The task is to find the biaxial strain in the (010) plane at which NbW2Mo3 (C2/m) has an in-plane stress of -2.42 GPa. A deviation of 0.50 GPa is allowed. Each run is a calculation with PET-MAD-S 1.6, done in UPET 0.3.1. Calculations are available only at -1.6, -0.8, +0.8 and +1.6 %.

Start with -1.6 %. The calculation returns -5.63 GPa. We have a value that is too low. It is known that more stretching needs more tensile stress. This points to -0.8 % as the next setting. That run gives -2.72 GPa. The result lies within the tolerance. We are done after two runs.